Goal: find, among 11 point defects in crystals that contain arsenic, a crystal whose change in volume per atom is within 0.090 % of 1.857 %. The change in volume per atom of each candidate is calculated separately with r2SCAN in VASP. The table below lists the distance to the site's neighbours of every candidate, taken from earlier calculations.

```
candidate    crystal structure                      defect  mean distance to neighbours (Å)
In3As2P                   Pmm2   S-doped, cell of 24 atoms                           2.6618
GaAs               zinc blende                     3.7% Ge                           2.4918
MgSnAs2                  I-42d  Sb-doped, cell of 32 atoms                           2.7533
Ga2In3As5                  R3m  Ge-doped, cell of 30 atoms                           2.4968
Si3As4                   P-43m  Sn-doped, cell of 28 atoms                           2.6057
AlIn3As4                 P-43m  Si-doped, cell of 32 atoms                           2.5355
GaIn4As5                   R3m  Ge-doped, cell of 30 atoms                           2.5962
YAsO4                   I4_1/a  Hf-doped, cell of 24 atoms                           2.2290
AlGa4As4P                  R3m  Sb-doped, cell of 30 atoms                           2.5832
Nb3As                    Pm-3n                      25% Ge                           2.8668
Al2Ga4As3P3                 Pm  Se-doped, cell of 24 atoms                           2.5482
```

Earlier results show a trend for point defects in crystals that contain arsenic. Those whose distance to the site's neighbours is larger mostly have a larger change in volume per atom, and this guides the selection. First, Sb-doped AlGa4As4P is calculated. Its change in volume per atom is 1.667 %. Since the value is below the target, the next candidate has a larger distance to the site's neighbours: Sn-doped Si3As4 at 2.6057 Å, giving 1.843 %. The search therefore ends: this is the crystal sought.